# Screening crystals of space group Pm-3m for a target elastic constant C44

Among 12 crystals of space group Pm-3m, one with an elastic constant C44 of 73.0 GPa (tolerance 6.0 GPa) is sought. The elastic constant C44 is calculated candidate by candidate using PBEsol in VASP.

Earlier calculations give the following volume per atom for the candidates:

| candidate | volume per atom (Å³) |
|---|---|
| Cr4C3N | 8.296 |
| Mg3GaP | 22.726 |
| Ba3GeTe4 | 39.177 |
| GaFe3C | 10.289 |
| ZnNi3C | 10.316 |
| AlIn3N4 | 11.695 |
| Ti4C3N | 9.736 |
| Lu3InN | 19.683 |
| EuB6 | 10.039 |
| Al8Pt5Ru3 | 13.716 |
| ScTi3N4 | 9.715 |
| Ca3GeP | 30.187 |

Earlier results for crystals of space group Pm-3m show that those with a larger volume per atom mostly have a lower elastic constant C44, which guides the choice of candidate. The first calculation, for ZnNi3C, gives an elastic constant C44 of 40.8 GPa. Since this lies below the target, the next candidate is Cr4C3N, with a smaller volume per atom of 8.296 Å³. It gives 95.0 GPa. On a linear estimate, the target corresponds to a volume per atom near 9.116 Å³. Among the remaining crystals ScTi3N4 is closest, at 9.715 Å³, and its result is 168.6 GPa. ScTi3N4 goes against the expected trend, moving the result away from the target. Other factors besides the volume per atom must matter. As the result is too high, the search moves to a larger volume per atom, choosing GaFe3C (10.289 Å³). This gives 73.3 GPa. The search is complete after four runs, as this is the crystal sought.